## Selecting among crystals of space group R3m by mean nearest-neighbour distance

The question is which of 10 crystals of space group R3m has a mean nearest-neighbour distance of 2.54 Å, within 0.02 Å. The mean nearest-neighbour distance is calculated with PBEsol in GPAW 26.7.0, one candidate at a time.

Each candidate comes with a known mean atomic mass, listed here.

| candidate | mean atomic mass (u) |
|---|---|
| CdPbTeS | 119.8 |
| Tl3AsSe3 | 132.1 |
| CdGeP2 | 61.7 |
| Rb2TeI3Cl3 | 87.3 |
| Zn3CdTeS3 | 66.5 |
| Nb2Cd3Sb3P | 102.1 |
| CaMgSO | 28.1 |
| GaSbAs2 | 85.3 |
| MgTiO3 | 24.0 |
| HfMoSiN | 79.1 |

Among crystals of space group R3m, a higher mean atomic mass mostly goes with a larger mean nearest-neighbour distance, according to earlier results. The search uses this trend to pick the next candidate.

1. HfMoSiN comes first and gives 2.27 Å.
2. The value is too low, which points to a higher mean atomic mass. The next candidate, CdPbTeS at 119.8 u, gives 2.87 Å.
3. From a linear estimate, the target should correspond to a mean atomic mass of about 97.4 u. Next is Nb2Cd3Sb3P, whose mean atomic mass of 102.1 u is nearest to that, giving 2.52 Å.

This crystal is the one sought, which ends the search after three runs.